For Mg5ZnO6 (P2/m), the strain along [001] under uniaxial stress is varied until the minimum direct gap is within 0.01 eV of 3.58 eV. All runs use PBE in GPAW. The data set contains runs at -3.6, -2.4, -1.2 and 0 % and at no other settings.

At −2.4 %, the first calculation yields 3.74 eV. Since the result exceeds the target and one run cannot show the trend, −3.6 % is tried next. Result: 3.77 eV.

Since the last step went the wrong way, −1.2 % is tried on the other side. Result: 3.66 eV. A straight line through the last two runs reaches the target at about +0.5 %. The nearest available setting is 0 %, which gives 3.58 eV. The result matches 3.58 eV within the tolerance. The search ends after four runs.